## Finding the biaxial strain in the (001) plane that gives AlGa7P8 (P-4m2) a chosen mean nearest-neighbour distance

Wanted is the biaxial strain in the (001) plane at which the mean nearest-neighbour distance of AlGa7P8 (P-4m2) comes to 2.400 Å, give or take 0.002 Å. The answer comes from calculations with MACE-MPA-0 in MACE. Runs are possible only at -2.4, -1.2, 0, +1.2 and +2.4 %.

The search begins at -1.2 %, which gives 2.373 Å. So far the value is too low. It is known that stretching a crystal usually moves its atoms apart. This points to 0 % as the next setting. The result is 2.382 Å. A straight line through the last two runs reaches the target near +2.4 %. The nearest available setting is +2.4 %, which gives 2.401 Å. This meets the target of 2.400 Å. The search took three runs.